The task is to find, among 9 films with (10-10) faces, a crystal whose net spin moment per atom is 0.554 μB, allowing a deviation of 0.030 μB. We calculate the candidates one after another with LDA in VASP.

The following table gives the density of states near the Fermi level for every candidate. These values were obtained in earlier calculations.

| candidate | crystal structure | film | DOS within 0.2 eV of the Fermi level (states/eV per atom) |
|---|---|---|---|
| MnNiS2(10-10) | R-3m | 3.8 Å | 0.7 |
| NiPt(10-10) | R-3m | 5.4 Å | 1.9 |
| CoPd(10-10) | P-3m1 | 6.8 Å | 1.2 |
| NbMnGe(10-10) | P-62m | 5.5 Å | 0.9 |
| NiPd(10-10) | R-3m | 6.1 Å | 1.7 |
| TiFe2(10-10) | P6_3/mmc | 7.9 Å | 1.4 |
| CoRu3(10-10) | – | 9 Å, Co at the surface | 1.3 |
| SmTe(10-10) | NiAs type | 3.8 Å | 5.5 |
| LiFeS2(10-10) | P-3m1 | 11.6 Å | 0.5 |

For films with (10-10) faces, earlier results suggest a simple rule: where the density of states near the Fermi level is higher, the net spin moment per atom is mostly larger as well. We let this rule guide the search.

1. The first candidate is SmTe(10-10), with a calculated net spin moment per atom of 2.999 μB.
2. We are above the target, so we look for a lower density of states near the Fermi level. The choice falls on CoRu3(10-10), with 1.3 states/eV per atom, which gives 0.273 μB.
3. From a straight line through the last two results we estimate a density of states near the Fermi level of about 1.7 states/eV per atom. The best match among the remaining crystals is NiPd(10-10) (1.7 states/eV per atom), for which we find 0.531 μB.

This crystal meets the target within the tolerance, which concludes the search.